Which of 9 films with (11-20) faces that contain sulfur has an ionisation energy of 6.086 eV, within 0.060 eV? To find out, we calculate the ionisation energy with PBEsol in VASP 6.6.1, one candidate at a time.

The table below lists the mean nearest-neighbour distance for each candidate, taken from earlier calculations.

```
candidate,crystal structure,film,mean nearest-neighbour distance (Å)
Zn3SeS2(11-20),P3m1,5.8 Å,2.291
SnPb4TeS4(11-20),R3m,4.2 Å,2.704
Zn4CdS5(11-20),R3m,3.8 Å,2.261
Mg4TeS3(11-20),P3m1,8.3 Å,2.432
LiYS2(11-20),R-3m,5.8 Å,2.562
Cd5TeS4(11-20),R3m,4.2 Å,2.481
GeS(11-20),R3m,9.4 Å,2.380
Mg3HgSe2S2(11-20),P3m1,8.3 Å,2.456
ZnCdSeS(11-20),P3m1,6.1 Å,2.358
```

Among films with (11-20) faces that contain sulfur, earlier results show that the ionisation energy is mostly lower when the mean nearest-neighbour distance is larger. This guided which candidate we tried.

We start with LiYS2(11-20). Its ionisation energy is 4.447 eV. We need to bring the value up, so the next crystal should have a smaller mean nearest-neighbour distance. We pick Zn4CdS5(11-20) (2.261 Å) and get 6.065 eV. So this is the crystal that was sought, and the search ends at this point.